Using GFN1-xTB in tblite 0.8.0, we seek the biaxial strain in the (0001) plane for which the density of WSe2 (P6_3/mmc) comes to 9.87 g/cm³, allowing a tolerance of 0.01 g/cm³. Only the settings -0.5, 0, +0.5 and +1 % were available for the calculations, and any answer must be drawn from them.

At 0 %, the initial run gives 10.04 g/cm³.

The value so far was too high. Because stretching a crystal usually lowers its density, the next run used +1 %, which gave 9.87 g/cm³.

The value is therefore acceptable, and the search concludes after two runs in total.